**A search of crystals that contain copper for a specified elastic constant C13**

The aim is to find which of 12 crystals that contain copper has an elastic constant C13 of 16.41 GPa within 4.00 GPa. Calculations with PET-OMAD-S in UPET treat the candidates one after the other.

The following table collects the formation energy of each candidate as obtained in earlier calculations.

| candidate | structure | formation energy (eV/atom) |
|---|---|---|
| InCuPd2 | P-6m2 | -0.14 |
| CuSiAsS | R3m | -0.30 |
| Cs2CuAsBr6 | P4/mmm | -1.06 |
| CdCu4S5 | R3m | -0.25 |
| TiNbAl4CuRu | P-4m2 | -0.31 |
| Cu3Pt2 | P-3m1 | 0.16 |
| Cu2AgPd | P4/mmm | -0.03 |
| LiCuAg2Se2 | P-6m2 | -0.25 |
| CuAgRu | I4mm | 0.38 |
| BaGaCuP2 | I-4m2 | -0.62 |
| SrCuGe3 | I4mm | -0.39 |
| ZnAl4Cu | I422 | -0.06 |

For crystals that contain copper, a higher formation energy mostly goes with a higher elastic constant C13 in earlier results. We use this trend to choose the next candidate.

ZnAl4Cu comes first, with a calculated elastic constant C13 of 65.39 GPa. A lower formation energy should lower the result, so we calculate SrCuGe3, with -0.39 eV/atom, and find 47.51 GPa. A linear estimate from the last two results places the target near a formation energy of -0.96 eV/atom. The nearest remaining candidate, Cs2CuAsBr6 with -1.06 eV/atom, yields 17.63 GPa. The crystal thus meets the target of 16.41 GPa, and no further candidate is needed.